At what strain along [111] under uniaxial stress does the transverse strain of LiZnN (half-Heusler) come to −0.12 %, within a tolerance of 0.02 %? Calculations with PBEsol in VASP are used to find out. For this question the available runs cover -1, -0.5, +0.5 and +1 % only.

The search begins at −1 %, where the result is 0.25 %.

So far the result is too high. It is known that a crystal that is stretched in one direction usually shrinks across it, so −0.5 % is the natural next step, and it gives 0.13 %.

Taking a straight line through the previous two runs, the target falls at about +0.54 %, and the closest setting that can be used, +0.5 %, produces −0.12 %.

The value is close enough to the target of −0.12 %, which ends the search after three runs.